We look for a crystal with a minimum direct gap of 3.546 eV, within 0.090 eV. There are 10 crystals of space group I4_1/a to choose from. Each candidate is calculated on its own, with PBEsol in Quantum ESPRESSO 7.5. Here is the formation energy for each candidate, taken from earlier calculations.

| candidate | formation energy (eV/atom) |
|---|---|
| BaWO4 | -2.68 |
| KIO4 | -0.80 |
| RbTcO4 | -1.77 |
| NaReO4 | -1.85 |
| CaWO4 | -2.69 |
| BaMoO4 | -2.61 |
| HfSiO4 | -3.23 |
| SbAsO4 | -1.24 |
| TlTcO4 | -1.38 |
| Li2Si2O5 | -2.61 |

This rule holds for crystals of space group I4_1/a in earlier results: if the formation energy is higher, the minimum direct gap is mostly smaller. It guides the search.

1. For HfSiO4, the first candidate, the minimum direct gap is 5.085 eV.
2. The value is above the target. So the next crystal should have a higher formation energy. NaReO4 has -1.85 eV/atom, and it gives 3.661 eV.
3. A linear estimate from the last two results gives a formation energy of about -1.74 eV/atom. Among the crystals left, RbTcO4 is nearest, at -1.77 eV/atom. It gives 3.520 eV.

This value is close enough to 3.546 eV. We have found our crystal.